# The maximum zone-centre phonon frequency without LO shift of K2BrCl (C2/m) versus the shear strain between [100] and [010], and where it meets the target

Which shear strain between [100] and [010] brings the maximum zone-centre phonon frequency without LO shift of K2BrCl (C2/m) to 155.38 cm⁻¹, give or take 0.80 cm⁻¹? The calculations below, done with PBEsol in VASP, settle it. Keep in mind that calculations could only be done for 0, +2.25, +4.5 and +6.75 %.

At 0 %, the first calculation comes out at 149.58 cm⁻¹.

With the first run at the end of the range already too low, the search could only move one way. Running +4.5 % gave 155.10 cm⁻¹.

So +4.5 % does it, giving 155.10 cm⁻¹, within range of 155.38 cm⁻¹, after two runs.